Question: which of 12 crystals that contain sulfur has a lattice thermal conductivity at 300 K of 136 W/(m K), within 2 W/(m K)? The lattice thermal conductivity at 300 K is calculated with rev-vdW-DF2 in VASP 6.6.1, one candidate at a time.

Below, the mean atomic mass of each candidate, known in advance.

```
candidate  structure  mean atomic mass (u)
ZrHf2S6        P-31m                  71.2
Ga2SeS           R3m                  62.6
GaS             R-3m                  50.9
MoS2        P6_3/mmc                  53.4
BiSCl         P6_3mc                  92.2
Al2SeS           R3m                  41.2
PtSnSe2S2         Cm                  89.3
In2SeS           R3m                  85.2
HfSnSe2S2      P-3m1                  86.5
Zr2HfS6        P-31m                  61.5
WTeS             R3m                 114.5
BS             P-3m1                  21.4
```

For crystals that contain sulfur, earlier results suggest that the lattice thermal conductivity at 300 K is mostly lower where the mean atomic mass is higher, so the choice follows the mean atomic mass.

The search starts with ZrHf2S6, which gives 8 W/(m K).

The result is too low. Next comes Al2SeS, whose mean atomic mass is lower (41.2 u). It gives 21 W/(m K).

To go up, the next choice is BS, whose mean atomic mass of 21.4 u is lower. It gives 137 W/(m K).

With 137 W/(m K), BS meets the target of 136 W/(m K) after three runs.